### WMo3N4 (P-6m2): steering its density with the strain along [11-20] under uniaxial stress

For WMo3N4 (P-6m2), the goal is a density of 10.668 g/cm³, with a tolerance of 0.008 g/cm³. The setting to vary is the strain along [11-20] under uniaxial stress, and each run is a PET-OMat-S calculation in UPET. The available runs cover -1.6, -0.8, 0, +0.8 and +1.6 % and nothing in between.

The search opens at 0 %, where the result is 10.720 g/cm³. The value so far is too high. Since stretching a crystal usually lowers its density, the next setting to try is +1.6 %, which gives 10.650 g/cm³.

Between 0 % and +1.6 % the value should pass the target, so +0.8 % is the next choice. The result is 10.688 g/cm³. The result for +0.8 % and the result for +1.6 % lie on either side of 10.668 g/cm³, and these two settings are neighbours, so nothing in between is available. Neither value is within the tolerance. The closest is 10.650 g/cm³, obtained with +1.6 %, and a straight line between the two results reaches the target at about +1.22 %.